We look for the strain along [100] under uniaxial stress at which the density of TiTaC2 (Pmmn) reaches 9.952 g/cm³ within 0.007 g/cm³, and answer this with PBEsol calculations in the unnamed plane-wave code. The available settings are 0, +0.8, +1.6 and +2.4 %, and no others.

We start at 0 % and obtain 10.044 g/cm³. So far the result is too high, and stretching a crystal usually lowers its density. The search therefore continues with +0.8 % and obtains 9.997 g/cm³. The last two runs, joined by a straight line, point to about +1.57 %. At +1.6 %, the nearest available setting, the result is 9.952 g/cm³. The result meets the target within the tolerance, and the search stops after three runs.